Selection of a crystal with a prescribed volume per atom from crystals that contain rhodium

Out of 11 crystals that contain rhodium, the search looks for one with a volume per atom of 14.9 Å³ ± 0.3 Å³. Each candidate is calculated in turn with PBE in GPAW.

For every candidate, the mean atomic mass is available in advance, as shown here.

| candidate | structure | mean atomic mass (u) |
|---|---|---|
| LaRhGe3 | I4mm | 91.94 |
| LiAl2Rh | Heusler | 40.95 |
| CuRh2Sn | Heusler | 97.02 |
| RhRu5 | P-3m1 | 101.38 |
| Cu2Rh | I4/mmm | 76.67 |
| TiRh | CsCl type | 75.39 |
| CrRh3 | Cu3Au type | 90.18 |
| CaMgRh4O8 | F-43m | 43.14 |
| Al2Cu5Rh | R-3m | 59.33 |
| CeIn5Rh | P4/mmm | 116.73 |
| LaYGa4Rh6 | P6/mmm | 93.68 |

Earlier results for crystals that contain rhodium show that those with a higher mean atomic mass mostly have a larger volume per atom. This guides the choice of the next candidate.

1. The first candidate is CeIn5Rh, with a volume per atom of 23.9 Å³.
2. As the result exceeds the target, the next candidate should have a lower mean atomic mass. Al2Cu5Rh, with 59.33 u, yields 12.9 Å³.
3. On a straight line through the last two points, the target corresponds to a mean atomic mass of approximately 69.77 u. The nearest remaining crystal, TiRh (75.39 u), gives 15.1 Å³.

The result is close enough to 14.9 Å³, so this is the crystal that was looked for. The search took three runs.